## Finding the strain along [1-100] under uniaxial stress that gives Al2AsP (R3m) the wanted band gap

We're searching for the strain along [1-100] under uniaxial stress that gives Al2AsP (R3m) a band gap of 1.32 eV, plus or minus 0.01 eV, by running PBE+D4 in CP2K at several settings. We can only run the calculation at a fixed set of settings, namely -1.5, -1, -0.5 and 0 %.

So first we try 0 %. That gives 1.43 eV. So the opening run was at the edge of the range, and it gave too high a value. There is no room to go further out, which means every remaining candidate is on one side. We take -1 % next and get 1.32 eV. That is within the tolerance, so the search ends here, after two runs.